# Control of lattice parameter a in InSb (zinc blende) by share of In replaced by Al

Calculations with PBE in VASP are used to find the share of In replaced by Al that brings the lattice parameter a of InSb (zinc blende) to 6.46 Å within 0.02 Å. Only the following settings can be evaluated: 0, 25, 50, 75 and 100 %.

The search begins at 100 %, which gives 6.23 Å. With the first run at the limit of the range giving too low a value, the remaining settings all lie on one side of it. Of these, 75 % is taken next. The result is 6.33 Å. The linear estimate based on the last two runs is approximately 42 %. The closest setting that can be used is 50 %, and it yields 6.42 Å. The change was in the correct direction but insufficient, so the search continues further to 25 %, where the value is 6.53 Å. Although the results for 25 % and 50 % enclose the target of 6.46 Å, neither lies within the tolerance, and no setting between them is available. The closest result is 6.42 Å, obtained with 50 %. A linear estimate puts the required setting at about 41 %.